At which share of La replaced by Sc does the density of LaAlO3 (cubic perovskite) hit 6.4 g/cm³, within 0.1 g/cm³? We find out by running MACE-MPA-0 calculations in MACE 0.3.16. We can run the calculations at 0, 25, 50, 75 and 100 % and at no other settings.

We start at 50 % and get 5.4 g/cm³.

This falls short of the target, but from one run the direction is unclear. A run at 0 % gives 6.4 g/cm³. That is inside the tolerance, so the search stops here after two runs.